We looked for the biaxial strain in the (001) plane at which ZnTe (zinc blende) has a band gap of 0.968 eV, to within 0.010 eV, using PBEsol in VASP 6.6.1. Calculations could be set up at 0, +1, +2 and +3 % and at no other settings.

A first run was made at 0 % and gave 1.235 eV. After the first run at the end of the range gave too high a value, the only settings left were on one side of it. We ran +1 % next. The result was 1.141 eV.

Drawing a straight line through the last two results put the target near +2.8 %. The closest setting we could use was +3 %. It gave 0.963 eV. This was within the tolerance, so the search ended after three runs.